Search for a prescribed volume per atom among crystals that contain molybdenum

This search identifies, among 12 crystals that contain molybdenum, a crystal whose volume per atom equals 16.90 Å³ within 0.20 Å³, calculating one candidate at a time (SevenNet-0+D3(BJ), SevenNet 0.13.0).

The table gives the known mean atomic mass of every candidate.

| candidate | structure | mean atomic mass (u) |
|---|---|---|
| Mo2TeSe3 | P-6m2 | 92.74 |
| MoTeS | P-3m1 | 85.20 |
| MoSeS | R3m | 68.99 |
| Mo4TeSe7 | Pm | 88.68 |
| MoTeSe | R3m | 100.84 |
| MoS2 | P6_3/mmc | 53.36 |
| WMoSe4 | Pmma | 99.28 |
| WMoSeS3 | Cm | 75.82 |
| MoSeS | C2/m | 68.99 |
| WMoTe4 | Cm | 131.70 |
| WMoTe2Se2 | P-6m2 | 115.49 |
| W2MoSe3S3 | Cm | 88.52 |

The choice is guided by earlier results for crystals that contain molybdenum: those with a higher mean atomic mass mostly have a larger volume per atom. MoSeS (C2/m) is tried first, with a volume per atom of 18.88 Å³. This is too high, so a crystal with a lower mean atomic mass follows: MoS2 (53.36 u), giving 17.02 Å³. This is the crystal sought, found after two runs.